Screening crystals of space group P-4m2 by minimum direct gap

We have been working through 12 crystals of space group P-4m2 to find one with a minimum direct gap of 1.72 eV, within 0.10 eV, by calculating the minimum direct gap of each candidate in turn with r2SCAN in the unnamed code.

The mean nearest-neighbour distance of each candidate is known from earlier calculations and is listed in the table below.

\begin{tabular}{lr}
\hline
candidate & mean nearest-neighbour distance (Å) \\
\hline
AlBP2 & 2.1217 \\
AlInAs2 & 2.5143 \\
ZrHfS4 & 2.5302 \\
ZrHfO4 & 2.0664 \\
HfTiO4 & 1.9748 \\
ZrHfSe4 & 2.6656 \\
Ga3AsP2 & 2.3818 \\
AlGa3Sb4 & 2.6590 \\
LiGa3As2Se2 & 2.4528 \\
ZnHgTeS & 2.5335 \\
MgZn2PbTe4 & 2.7478 \\
CdHgTeS & 2.6490 \\
\hline
\end{tabular}

Among crystals of space group P-4m2, a larger mean nearest-neighbour distance has generally gone together with a smaller minimum direct gap in earlier results, so the search was steered accordingly.

For CdHgTeS, the first candidate, the minimum direct gap turned out to be 0.15 eV. That was lower than wanted, so the search continued with Ga3AsP2, which has a smaller mean nearest-neighbour distance at 2.3818 Å. Its result was 1.75 eV. With this result the sought crystal had been found, and no further candidates were examined.